### Determination of the strain along [0001] under uniaxial stress that sets the density of NiSb (NiAs type)

Question: at which strain along [0001] under uniaxial stress does the density of NiSb (NiAs type) reach 9.266 g/cm³, within 0.007 g/cm³? Calculations with LDA in GPAW are used to answer it. The available settings are restricted to -2, -1, 0, +1 and +2 %.

A first calculation at +1 % gives 9.162 g/cm³.

So far the result is too low. It is known that stretching a crystal usually lowers its density. The next setting is therefore -1 %, and it yields 9.233 g/cm³.

Fitting a straight line to the last two results puts the target near -1.9 %. The run is made at -2 %, the nearest available setting, and gives 9.269 g/cm³.

This meets the target of 9.266 g/cm³ within the tolerance, and the search is complete after three runs.

The table below lists all runs described above in the order in which they were carried out.

```
strain (%)  density (g/cm³)
1                     9.162
-1                    9.233
-2                    9.269
```